Search over biaxial strain in the (0001) plane for BaSr2Ti3O9 (P-3m1). Goal: mean nearest-neighbour distance 2.137 Å ± 0.001 Å. Each run uses PBEsol in VASP 6.6.1. Runs are available only at 0, +0.8, +1.6 and +2.4 %.

The first run, at 0 %, gives 2.118 Å. The result so far is too low, and stretching a crystal usually moves its atoms apart. This points to +1.6 %, which gives 2.131 Å. By a linear estimate the target lies at about +2.34 %. The next run is at the nearest available setting, +2.4 %: 2.137 Å. This meets the target of 2.137 Å within tolerance, so no further runs are needed.